It is asked at which pressure the lattice parameter a of Al2GaB3N6 (P3m1) reaches 2.8004 Å, within 0.0010 Å. The question is answered by calculations with rev-vdW-DF2 in Quantum ESPRESSO. The settings open to calculation are restricted to 0, 2, 4 and 6 GPa.

A first calculation is made at 0 GPa, giving 2.8097 Å.

Because the current result is too high and pressure usually shortens the lattice parameters, the search proceeds to 2 GPa. The value found there is 2.8006 Å. This value lies within the tolerance of the target, so the search is concluded after two runs.